Screening crystals of space group I4/mmm for a given value of longitudinal speed of sound

This section searches 9 crystals of space group I4/mmm for one whose longitudinal speed of sound is 6.3 km/s, within 0.1 km/s. Each candidate is calculated in turn with PET-OMat-S in UPET. The mean atomic mass of each candidate is already known and is listed below.

```
candidate  mean atomic mass (u)
MnPd4                        96
TaAl3                        65
ZrPd7As2                     99
Sc5In2N7                     39
Mn2Co3Pt2                    97
TiAl2Co2                     44
Y2In3N5                      59
ZrFe2Ge2                     70
SrCu2S2                      56
```

Since earlier results for crystals of space group I4/mmm show that those with a higher mean atomic mass mostly have a lower longitudinal speed of sound, the mean atomic mass of each candidate offered a guide to where its longitudinal speed of sound would lie.

1. Starting with ZrFe2Ge2, the calculation gives 5.4 km/s.
2. The result lies below the target. The next candidate therefore has a lower mean atomic mass: Y2In3N5, at 59 u, which gives 6.3 km/s.

With this, the search has found the crystal it was looking for after two runs.